For CuBSe2 (I-42d), the minimum direct gap should come to 1.38 eV, within 0.01 eV, and the task is to find the biaxial strain in the (100) plane that does this. Calculations are made with PBEsol in FLEUR. Before these calculations, all structures were relaxed with HSE06. Runs are possible only at the following settings: -0.5, 0, +0.5 and +1 %.

The first run, at 0 %, gives 1.35 eV. Too low so far. Since a single run gives no direction, a second one follows at -0.5 %, with 1.32 eV. A straight line through the last two runs reaches the target at about +0.50 %. The nearest available setting is +0.5 %, which gives 1.38 eV. The target of 1.38 eV is now met within the tolerance, so the search ends after three runs.